# Selection from crystals that contain sodium by band gap

The aim is to find, among 10 crystals that contain sodium, one with a band gap of 2.4 eV, within 0.1 eV. Candidates are calculated one by one with HSE06 in the unnamed code. Structure relaxation was done separately, with r2SCAN, before these calculations. The following table gives the known mean atomic mass of every candidate.

| candidate | structure | mean atomic mass (u) |
|---|---|---|
| NaSrIn3P4 | P-43m | 64 |
| CsKNa2Se2 | P-4m2 | 63 |
| NaCoO2 | R-3m | 28 |
| NaLuRhSb | P4_222 | 106 |
| NaLuRhSb | P-43m | 106 |
| Na2BeSnS4 | I-4 | 38 |
| BaNa2SiTe4 | I-42m | 90 |
| NaLuRhSb | P-42m | 106 |
| Na4CuPdF8 | P-1 | 30 |
| NaLi2TaSe3S | Cm | 61 |

In earlier results for crystals that contain sodium, the band gap is mostly smaller when the mean atomic mass is higher. This is used to choose the next candidate.

Run 1 is NaSrIn3P4. Its band gap is 1.0 eV. Since the value is below the target, a candidate with a lower mean atomic mass follows: Na4CuPdF8, at 30 u. Result: 3.5 eV. A linear estimate from the last two results gives a mean atomic mass of about 45 u. The closest remaining candidate is Na2BeSnS4 (38 u), which yields 3.4 eV. This is too high, so the next candidate has a higher mean atomic mass: NaLi2TaSe3S, with 61 u. It gives 3.6 eV. The result for NaLi2TaSe3S lies further from the target, although the mean atomic mass suggested otherwise. The search continues with this in mind. To bring the value down, CsKNa2Se2 is taken next, with a higher mean atomic mass of 63 u. It gives 2.4 eV. This is the crystal that was looked for, after five runs.